Target for this search: a density of 5.55 g/cm³, within 0.20 g/cm³, among 11 crystals that contain silicon. Candidates are calculated in turn with PBEsol in the unnamed code. Known values of mean atomic mass for the candidates are collected below.

```
candidate     structure  mean atomic mass (u)
Fe2Si          P6_3/mmc                 46.59
TaSiGe           P4/nmm                 93.89
NbMoSi            P-62m                 72.31
Pt8Si3Ge             Pm                143.13
HfNiSi2          Pmn2_1                 73.34
SiGe13              R3m                 69.45
ZrSiGeN4             Cm                 35.42
TaWSi4             C2/m                 79.52
TiReSi            P-62m                 87.39
ZrHf2SiO8          Pmm2                 50.36
VNiSi      half-Heusler                 45.91
```

Among crystals that contain silicon, a higher mean atomic mass has mostly gone with a higher density in earlier results, and the choice here follows this.

A first calculation on NbMoSi yields 7.94 g/cm³.

Too high. Next is ZrHf2SiO8, whose mean atomic mass of 50.36 u is lower, with a result of 7.95 g/cm³.

Against the rule of thumb, ZrHf2SiO8 lands further from the target, which shows that mean atomic mass alone does not decide. The search continues. Since the result is too high, VNiSi is chosen next for its lower mean atomic mass of 45.91 u, and it gives 5.74 g/cm³.

At 5.74 g/cm³, VNiSi lies within the tolerance, so the search ends after three runs.